**How I found the thickness of a film with (100) faces for a chosen band gap in YSc2Al2N5 (C2/m)**

At what thickness of a film with (100) faces does YSc2Al2N5 (C2/m) reach a band gap of 0.491 eV, within 0.030 eV? I worked it out with PBE calculations in CP2K. My runs are limited to 4.6, 9.2, 13.8 and 18.4 Å, with nothing in between.

I started at 9.2 Å and got 0.225 eV.

The value is below the target, and with a single point I can't tell the direction, so I tried 18.4 Å next, which gives 0.581 eV.

The results at 9.2 Å and 18.4 Å are on either side of the target, so I picked 13.8 Å in between and got 0.488 eV.

Since this is within the tolerance, I ended the search here.